Question: which of 13 crystals that contain arsenic has a density of 5.05 g/cm³, within 0.10 g/cm³? The density is calculated one candidate at a time with PET-OMAD-S in UPET.

Candidates with their known mean atomic mass:

| candidate | structure | mean atomic mass (u) |
|---|---|---|
| In2AsN | R3m | 79.64 |
| Ba2AsCl | R-3m | 96.26 |
| Al3GaAs3P | Pm | 50.80 |
| Al3Sb2As | Imm2 | 66.56 |
| K10Au2AsP3 | P3m1 | 59.55 |
| Al4BiAs3 | P-4m2 | 67.71 |
| Ga2In2AsN3 | Pm | 60.75 |
| Al2GaBiAs2 | P3m1 | 80.42 |
| AgGeAs | P4_2/mmc | 85.14 |
| SiGeAs8C4 | P-43m | 53.44 |
| BiAs | R3m | 141.95 |
| AlIn2As3 | I-4m2 | 80.23 |
| Y2AsP | P4/mmm | 70.93 |

Earlier results for crystals that contain arsenic show that those with a higher mean atomic mass mostly have a higher density. This guides the choice of the next candidate.

The first candidate is SiGeAs8C4. Its density comes out as 1.27 g/cm³. Too low, so a crystal with a higher mean atomic mass is next: AgGeAs (mean atomic mass 85.14 u). It gives 6.43 g/cm³. A linear estimate puts the target at a mean atomic mass of about 76.66 u. In2AsN comes nearest with 79.64 u and yields 6.20 g/cm³. Too high, so a crystal with a lower mean atomic mass is next: Al3Sb2As (mean atomic mass 66.56 u). It gives 4.11 g/cm³. A straight line through the last two results puts the target at a mean atomic mass of about 72.44 u. Nearest remaining: Y2AsP (70.93 u), which gives 5.14 g/cm³. Result for Y2AsP: 5.14 g/cm³, which meets the target.